A target elastic constant C12 among crystals of three elements

The task is to pick from 14 crystals of three elements the one whose elastic constant C12 is 32 GPa, to within 3 GPa. Each candidate in turn is calculated with PET-OMAD-S, using UPET 0.3.1.

The table below shows the mean nearest-neighbour distance of each candidate, as found in earlier calculations.

| candidate | mean nearest-neighbour distance (Å) |
|---|---|
| TaNbAl10 (R-3) | 2.75 |
| InAuBi (half-Heusler) | 2.93 |
| In4SbP3 (R3m) | 2.57 |
| Li3GaIn (R3m) | 2.73 |
| VAuO2 (R-3m) | 2.12 |
| Mg5ZnTe6 (P31m) | 2.72 |
| NiBiO3 (R3c) | 2.01 |
| AlIn4P5 (R3m) | 2.49 |
| GaInAs2 (R3m) | 2.50 |
| HfTaC2 (P-3m1) | 2.28 |
| TaV4Si3 (I4/mcm) | 2.45 |
| NaZnP (P4/nmm) | 2.64 |
| Ga2SbAs (P3m1) | 2.51 |
| BaLiAs (P-6m2) | 2.87 |

Among crystals of three elements, those with a larger mean nearest-neighbour distance mostly have a lower elastic constant C12, according to earlier results. The search follows this. Starting with GaInAs2, we obtain 37 GPa. The result exceeds the target, so a larger mean nearest-neighbour distance is needed. Ga2SbAs has 2.51 Å and gives 34 GPa. This crystal fits. No further candidate is needed.